Finding the pressure that gives Cs2InCuI6 (Fm-3m) a target lattice parameter a

We want the lattice parameter a of Cs2InCuI6 (Fm-3m) to come to 11.19 Å, give or take 0.02 Å, and we look for the pressure that does this. Each run is an r2SCAN calculation in the unnamed plane-wave code. The available settings are 0, 1, 2 and 4 GPa, and no others can be used for a run.

The first run, at 0 GPa, gives 11.67 Å. So far the result is too high. We know that pressure usually shortens the lattice parameters, and this tells us which side to move to. The next setting is 2 GPa, and it gives 11.40 Å. Fitting a straight line through the last two results gives about 3.6 GPa. The next run is at 4 GPa, as close as we can get, and it gives 11.20 Å. That is within the tolerance, and the search ends here.